# Finding the biaxial strain in the (100) plane at which AlGaIn2Sb4 (Pm) attains a chosen strain normal to the plane

The aim here is to find at which biaxial strain in the (100) plane the strain normal to the plane of AlGaIn2Sb4 (Pm) comes to 0.898 %, within 0.200 %. I answer this with PET-OMAD-S calculations in UPET 0.3.1. Calculations can be carried out only at the following settings: -1.6, -0.8, +0.8 and +1.6 %.

My first run used +0.8 % and gave a value of -0.864 %. The value obtained so far was too low. Since a crystal that is stretched in a plane usually gets thinner across it, I chose -1.6 % as the next setting, which gave 1.751 %.

The last two runs, joined by a straight line, point to about -0.82 %. At -0.8 %, the closest available setting, I obtained 0.881 %. This lies within the tolerance around the target of 0.898 %, so I ended the search after three runs.